Which of 10 crystals that contain arsenic has an elastic constant C33 of 123.49 GPa, within 8.00 GPa? This was determined by calculating the elastic constant C33 of one candidate at a time in the unnamed plane-wave code with PBEsol.

For each candidate, volume per atom is already known from earlier calculations and is listed here:

| candidate | structure | volume per atom (Å³) |
|---|---|---|
| Sc3AgAs2Se2 | P-4m2 | 27.00 |
| K2ZnHgAs2 | P-6m2 | 27.88 |
| Al6As5P | P3m1 | 22.42 |
| Al2AsP | R-3m | 16.97 |
| In6AsP5 | P3m1 | 25.83 |
| Rb4CdAsP | R3m | 40.40 |
| GaIn3As2N2 | P-4m2 | 19.87 |
| Y3Sc2InAs6 | P3m1 | 22.26 |
| Mo2AsN | P-6m2 | 12.61 |
| HfTiAsC | P3m1 | 14.39 |

Earlier results for crystals that contain arsenic indicate that those with a larger volume per atom mostly have a lower elastic constant C33, and the choice was guided by this.

1. A first calculation for HfTiAsC yields 229.71 GPa.
2. To bring the result down, Y3Sc2InAs6 was tried, having a larger volume per atom of 22.26 Å³. It gives 132.46 GPa.
3. A straight line through the last two results puts the target at a volume per atom of about 22.99 Å³. Of the remaining candidates, Al6As5P comes nearest (22.42 Å³), and it gives 151.66 GPa.
4. Against expectation from volume per atom, the result for Al6As5P is further off. Thus volume per atom is not all that counts, and the search proceeds. As the result is above the target, In6AsP5 was chosen next for its larger volume per atom (25.83 Å³). This gives 121.10 GPa.

This is therefore the crystal that was being looked for, with the target of 123.49 GPa met within tolerance.